### Which biaxial strain in the (001) plane gives W3MoO12 (Pmm2) the wanted density

This entry records a search over biaxial strain in the (001) plane for W3MoO12 (Pmm2). The target is a density of 6.101 g/cm³, within 0.007 g/cm³, and each run is a PET-MAD-S 1.6 calculation in UPET. The available runs cover 0, +0.75, +1.5 and +2.25 % and nothing in between.

I start at +0.75 % and get 6.195 g/cm³. At this point the value was too high, and it is known that stretching a crystal usually lowers its density. Following that, I tried +1.5 %, which gave 6.150 g/cm³. A straight line through the last two runs reaches the target at about +2.32 %. The nearest setting available is +2.25 %, which gives 6.100 g/cm³. That is close enough, so no further runs were needed.